Finding the biaxial strain in the (0001) plane at which MgCd2S3 (P3m1) reaches a target band gap

The question here is at which biaxial strain in the (0001) plane the band gap of MgCd2S3 (P3m1) reaches 1.403 eV, within 0.010 eV. Calculations with WC in GPAW are used to answer it. Relaxed structures were taken from a prior step with PBEsol. Only the settings 0, +1.2, +2.4 and +3.6 % were available for the runs.

First, +3.6 % is tried, giving 1.263 eV. Because the opening run already used the outermost setting and came out too low, the search could move in one direction only. The next run used +2.4 %, with the result 1.374 eV. Still short of the target after a step in the right direction, the search goes on to +1.2 %. The result is 1.446 eV. The search ends without a match. Between +1.2 % and +2.4 %, which are neighbours among the available settings, the result passes the target of 1.403 eV, yet both values stay outside the tolerance. Of the two, +2.4 % comes closest, at 1.374 eV, and linear interpolation places the target near +1.9 %.